Sought: the biaxial strain in the (001) plane at which Sr2MnO4 (I4/mmm) has a volume per atom of 13.275 Å³, within 0.020 Å³. Calculations with CHGNet 0.3.0 in the chgnet package. Runs are possible only at -0.8, 0, +0.8 and +1.6 %.

Starting at 0 %, the result is 13.421 Å³. Current value: too high. Because stretching a crystal usually gives it more volume, the search moves to -0.8 % and obtains 13.270 Å³. That matches 13.275 Å³ within tolerance, and the search stops here, after two runs. Exactly 13.275 Å³ lies at about -0.774 %, interpolated between runs.